Search over share of Al replaced by Fe for the volume per atom of LaAlO3 (cubic perovskite)

Looking for the share of Al replaced by Fe that gives LaAlO3 (cubic perovskite) a volume per atom of 11.16 Å³ (within 0.04 Å³). Using PET-OMat-S in UPET 0.3.1. The available settings are 0, 25, 50 and 75 %. Nothing in between can be run.

Run 1, at 75 %, gives 11.93 Å³. The first run used the setting at one end of the range. Its value was too high. Only settings on one side are left, so 25 % is next. It gives 11.15 Å³. Close enough to 11.16 Å³. Search done after two runs.